The task is to find, among 9 crystals of space group P3m1 that contain nitrogen, one with an effective hole mass of 0.691 mₑ (within 0.010 mₑ). Candidates are calculated one by one using r2SCAN+rVV10 in the unnamed code.

From earlier calculations, we already know the band gap of every candidate. The table lists them.

| candidate | band gap (eV) |
|---|---|
| YAlInN3 | 2.0 |
| Ga5InN6 | 1.2 |
| Al3B5P2N6 | 0.4 |
| AlInBN3 | 1.4 |
| HfCdN2 | 1.5 |
| SiPbN2 | 1.2 |
| AlGa3In2N6 | 0.9 |
| Ga3AlN4 | 2.8 |
| YAlBN3 | 1.9 |

For crystals of space group P3m1 that contain nitrogen, the band gap and the effective hole mass have mostly risen together in earlier results. So we pick candidates with that in mind. We start with Al3B5P2N6 and get 0.120 mₑ. That is below the target. A crystal with a larger band gap should help, so YAlInN3 (2.0 eV) is next, giving 0.693 mₑ. That matches 0.691 mₑ within the tolerance, so this is our crystal.